**Identification of a crystal with the required elastic constant C12 among crystals that contain silver**

Among 15 crystals that contain silver, one with an elastic constant C12 of 101.21 GPa within 5.00 GPa is searched for. Each candidate is calculated in turn with SevenNet-l3i5 using SevenNet 0.13.0.

Values of formation energy already calculated for the candidates are collected in the following table.

```
candidate              formation energy (eV/atom)
RbIn6Ag4 (P-6m2)                            −0.09
MnAg2Sn (Heusler)                            0.12
TaAgRu2 (Heusler)                            0.01
Fe2Ag3Pd3 (P4mm)                             0.10
Li3Ag (P6_3/mmc)                            −0.16
Ag2Pd7 (P-31m)                              −0.04
AlCoAg (half-Heusler)                        0.44
CuAg2Mo2 (I4mm)                              0.46
InAgO (P4/mmm)                              −0.23
Mn2AgPdAs2 (P-4m2)                          −0.08
CuAg2Sn3 (R-3c)                              0.04
Ag2ClF (P4/mmm)                             −0.70
ScAgO2 (R-3m)                               −2.28
TiAg3 (P6_3/mmc)                             0.10
AgBiTeO (P4/nmm)                            −0.59
```

In choosing among the candidates, use is made of the observation that, for crystals that contain silver, a higher formation energy mostly goes with a higher elastic constant C12.

First, CuAg2Sn3 is calculated. Its elastic constant C12 is 74.06 GPa. This is too low, so a crystal with a higher formation energy is taken next: AlCoAg, with 0.44 eV/atom. It gives 122.75 GPa. The linear estimate based on the last two results is a formation energy of 0.26 eV/atom. MnAg2Sn, with 0.12 eV/atom, is the closest candidate left, and 101.17 GPa is obtained. The search among the crystals ends here, since this one fulfils the condition.